# Finding the pressure that gives Mg3Zn2O5 (R-3m) a chosen density

The pressure is adjusted until the density of Mg3Zn2O5 (R-3m) lies within 0.010 g/cm³ of 5.227 g/cm³. Each run uses r2SCAN+rVV10 as implemented in the unnamed plane-wave code. Each calculation must use one of the settings 0, 2, 4 and 8 GPa. Settings outside this list are not available.

Starting at 0 GPa, the calculation returns 5.014 g/cm³.

The last result was too low. The correction follows from the fact that pressure raises the density. The next run was made at 2 GPa. This gave 5.069 g/cm³.

Drawing a straight line through the last two points places the target near 7.7 GPa. At 8 GPa, the nearest setting, the result is 5.223 g/cm³.

This value is within the tolerance. The search ends after three runs.